The goal is an elastic constant C12 of 47.88 GPa, with a tolerance of 4.00 GPa, among 12 crystals of three elements. We work through them one by one with r2SCAN calculations in VASP. We can start from what earlier calculations tell us, namely the volume per atom of each candidate:

| candidate | structure | volume per atom (Å³) |
|---|---|---|
| In4PN3 | P-43m | 17.87 |
| MgGeN2 | P3m1 | 11.94 |
| Mg4TeS3 | P3m1 | 25.05 |
| RbIO3 | R3m | 18.56 |
| PbTiO3 | cubic perovskite | 12.12 |
| InTlSe2 | I4/mcm | 28.82 |
| SnNF | half-Heusler | 11.72 |
| SrMoO3 | cubic perovskite | 12.58 |
| CdSiAs2 | I-42d | 23.96 |
| Ta4C3N | Pm-3m | 11.03 |
| Al3Ni4Pt | Im-3m | 12.11 |
| In2CdTe4 | I-4 | 36.39 |

For crystals of three elements, the volume per atom and the elastic constant C12 have mostly moved in opposite directions in earlier results: a larger volume per atom, a lower elastic constant C12. That tells us where to look next.

Let's begin with PbTiO3. Its elastic constant C12 is 128.73 GPa.

The value is above the target, so we move to CdSiAs2, with its larger volume per atom of 23.96 Å³. It gives 49.52 GPa.

So this crystal is the match, and the search ends after two runs.